Selection by electron affinity among films that contain tin

The aim is to find which of 10 films that contain tin has an electron affinity of 3.03 eV, within 0.10 eV. The electron affinity is calculated for one candidate at a time with LAK in VASP. Before these calculations, the structures had been relaxed with PBE. Values of band gap from earlier calculations are available for all candidates and are given below.

```
candidate         crystal structure             film  band gap (eV)
ZnSn2O5(001)                   Cmcm           15.6 Å            1.2
Ge2Sn2Te3Se(010)                 Cm           10.8 Å            0.8
SnS(010)                       Pnma            8.0 Å            1.4
TiSnPb2O6(100)                 I4/m           11.4 Å            2.5
Cs2SnI6(111)                  Fm-3m           20.9 Å            0.8
SnPbTeSe(11-20)                 R3m            4.5 Å            1.3
SnPb2Se2S(11-20)               P3m1            8.6 Å            1.3
MgSn2O3(010)                 P2_1/m            8.0 Å            1.7
SnO2(001)                  I4_1/amd           10.4 Å            0.3
SiGe2Sn(11-20)                  R3m  4.2 Å, H-capped            2.3
```

For films that contain tin, a larger band gap has in earlier results usually been accompanied by a smaller electron affinity. The next candidate was selected accordingly.

Starting with Ge2Sn2Te3Se(010), the calculated value is 3.94 eV. To lower the result, a candidate with a larger band gap is selected: SnPbTeSe(11-20) (1.3 eV), giving 3.45 eV. A linear estimate from the last two results places the target near a band gap of 1.7 eV. The closest remaining candidate is MgSn2O3(010) (1.7 eV), which gives 3.08 eV. As the result lies within the tolerance, the search ended with this crystal.